Target minimum direct gap for Ba3ZrTi2O9 (P4mm): search over the biaxial strain in the (001) plane

At which biaxial strain in the (001) plane does the minimum direct gap of Ba3ZrTi2O9 (P4mm) reach 2.244 eV, within 0.020 eV? We answer this with WC calculations in SIESTA. The crystal structures were relaxed beforehand with PBEsol. The available settings are -2, -1, 0, +1 and +2 %. No other settings can be run.

The first run, at 0 %, gives 2.059 eV.

This is too low. One run does not show which way to go, so a second run is made at -2 %. It gives 2.242 eV.

That is close enough to 2.244 eV. No further runs are needed.